### Reaching a set density in ZrO2 (Pca2_1) by changing the strain along [010] under uniaxial stress

Target: a density of 5.952 g/cm³ for ZrO2 (Pca2_1), with a tolerance of 0.008 g/cm³. We vary the strain along [010] under uniaxial stress and calculate each case with PBE in Quantum ESPRESSO. Any run has to use one of -3, -1.5, 0, +1.5 and +3 %. Settings in between are not available.

The first calculation is at 0 %, and it gives 5.870 g/cm³.

So far the result is too low. The physics helps here: stretching a crystal usually lowers its density. Following that, we run -3 % and obtain 5.948 g/cm³. This is close enough to 5.952 g/cm³, within the tolerance. The search ends after two runs.